Search for a given bulk modulus among crystals that contain phosphorus

The search looked for a bulk modulus of 43.25 GPa, within 5.00 GPa, among 8 crystals that contain phosphorus. Each candidate was calculated in turn in UPET 0.3.1 at the PET-OMat-S level. Earlier calculations had given the mean nearest-neighbour distance for each candidate, listed in the table below.

| candidate | structure | mean nearest-neighbour distance (Å) |
|---|---|---|
| In6SbAs2P3 | Cm | 2.66 |
| MnMoP2 | P-3m1 | 2.36 |
| AlGaAuP3 | P3m1 | 2.38 |
| TaWMo2P4 | Pmm2 | 2.47 |
| Cu3SbP | Pmm2 | 2.40 |
| AlGa4InAs5P | Cm | 2.47 |
| GaIn4Bi2P3 | Imm2 | 2.66 |
| Al3GaB2AsP5 | Cm | 2.16 |

The choice of candidates followed earlier results for crystals that contain phosphorus, in which a larger mean nearest-neighbour distance mostly came with a lower bulk modulus. For the first candidate, Cu3SbP, the result was 77.36 GPa. To bring the value down, TaWMo2P4 was calculated next, its mean nearest-neighbour distance being 2.47 Å and thus larger. The result was 210.76 GPa. Contrary to the rule of thumb, TaWMo2P4 gave a value further from the target. The mean nearest-neighbour distance alone did not decide the outcome. Since the value exceeded the target, the next candidate was In6SbAs2P3, with a larger mean nearest-neighbour distance of 2.66 Å. Its result was 45.23 GPa. As this crystal met the target of 43.25 GPa, it was taken as the result of the search.